### Biaxial strain in the (0001) plane as a control parameter for the volume per atom of TaW2Mo3C6 (P3m1)

Calculations at the PBE level with VASP were used to find the biaxial strain in the (0001) plane for which the volume per atom of TaW2Mo3C6 (P3m1) equals 10.910 Å³ to within 0.020 Å³. The available settings are restricted to -0.75, 0, +0.75 and +1.5 %.

At 0 %, a value of 10.652 Å³ was obtained. The value obtained so far was too low. Since stretching a crystal usually gives it more volume, the search moved to +0.75 %, which gave 10.783 Å³. A linear estimate from the previous two runs suggests +1.48 %. Accordingly, +1.5 % was chosen as the nearest available setting, yielding 10.914 Å³. This result agrees with the target within the tolerance, so that no further runs were required.